Search over 12 crystals of three elements for a volume per atom of 25.725 Å³, within 0.800 Å³. Method: AM05. Program: VASP. One candidate per run. For every candidate, the mean atomic mass is already known. It is listed below.

```
candidate         structure  mean atomic mass (u)
Au2SnBi               P-6m2                   180
Y4GaN5                 R-3m                    50
Ge2PbC                  R3m                    91
MgVN2              P6_3/mmc                    26
YAlO3      cubic perovskite                    33
Ti4CN3                 Cmmm                    31
Sn4Se3S               Pm-3m                    93
CsSnBr3                Pnma                    98
AlGa2Sb3              I-4m2                    89
CdPbS2                 R-3m                    96
TaMoN2                 Pmm2                    76
CaLiPb                P-6m2                    85
```

For crystals of three elements, mean atomic mass and volume per atom mostly rise together: a higher mean atomic mass, a larger volume per atom. This guides which candidate comes next.

1. Run 1 is YAlO3. Its volume per atom comes out as 9.947 Å³.
2. Below the target. A higher mean atomic mass is needed, so CsSnBr3 comes next, with 98 u. Its result is 38.180 Å³.
3. A straight line through the last two points meets the target near a mean atomic mass of 69 u. Among those left, TaMoN2 is nearest with 76 u. Its result is 10.236 Å³.
4. By a straight line through the two latest results, the target lies near a mean atomic mass of 88 u. AlGa2Sb3 is closest among the rest, at 89 u, and gives 29.025 Å³.
5. Linear estimate: a mean atomic mass of about 87 u. Nearest remaining candidate: CaLiPb, with 85 u. Result: 25.538 Å³.

This is the crystal searched for. The search ends.